Here is the search for an ionisation energy of 8.674 eV, within 0.070 eV, among 11 films that contain zinc. Each candidate was calculated in turn with HSE06@PBE in GPAW. For the geometries, I used structures relaxed with PBEsol. Earlier calculations already give the band gap of every candidate, listed below.

| candidate | crystal structure | film | band gap (eV) |
|---|---|---|---|
| Zn3Te2Se(100) | Imm2 | 4.2 Å | 3.31 |
| MgZnHgTe3(11-20) | P3m1 | 9.0 Å | 2.20 |
| Zn5Se3O2(110) | – | 10 Å, O at the surface | 1.37 |
| ZnSiCS(11-20) | R3m | 9.9 Å | 1.94 |
| ZnGeO3(11-20) | R-3 | 10.0 Å | 3.59 |
| ZnHgS2(11-20) | P3m1 | 5.9 Å | 2.80 |
| ZnCd2SeS2(100) | Imm2 | 8.1 Å | 2.73 |
| ZnCdTeSe(11-20) | P3m1 | 4.3 Å | 3.22 |
| ZnGaPS(11-20) | R3m | 5.7 Å | 2.00 |
| ZnP2(001) | P4_12_12 | 13.8 Å | 2.19 |
| MgZn3O4(11-20) | P3m1 | 6.5 Å | 3.56 |

The guide here was a trend from earlier results for films that contain zinc, in which a larger band gap mostly comes with a higher ionisation energy.

Starting with ZnHgS2(11-20), I got an ionisation energy of 6.652 eV.

Since the result was too low, I moved to a crystal with a larger band gap, MgZn3O4(11-20) (3.56 eV), and got 7.401 eV.

Too low, so I picked ZnGeO3(11-20), whose band gap of 3.59 eV is larger. Its result was 8.694 eV.

That puts it within the tolerance, so I stopped the search with this crystal.